## Searching crystals with the rock-salt structure for one with a wanted maximum zone-centre phonon frequency without LO shift

The question was which of 13 crystals with the rock-salt structure comes to a maximum zone-centre phonon frequency without LO shift of 411.54 cm⁻¹, within 20.00 cm⁻¹. I calculated the maximum zone-centre phonon frequency without LO shift one candidate at a time with TPSS in VASP. From earlier calculations, the volume per atom of each candidate is already known, as the table below shows.

| candidate | volume per atom (Å³) |
|---|---|
| CeS | 22.7 |
| VN | 8.7 |
| ScN | 11.5 |
| InN | 12.9 |
| LaBi | 36.5 |
| HfN | 11.6 |
| CdO | 13.3 |
| LaSb | 34.8 |
| PbSe | 29.8 |
| ZrN | 12.1 |
| HfC | 12.5 |
| CeN | 15.9 |
| CaO | 14.0 |

Earlier results for crystals with the rock-salt structure show that those with a larger volume per atom mostly have a lower maximum zone-centre phonon frequency without LO shift, and I used this to guide the choice. The search began with InN, at 289.20 cm⁻¹. That is too low, so next I took a crystal with a smaller volume per atom: VN, whose volume per atom is 8.7 Å³. It gave 416.99 cm⁻¹. That makes this crystal the one being looked for, and the search stops here.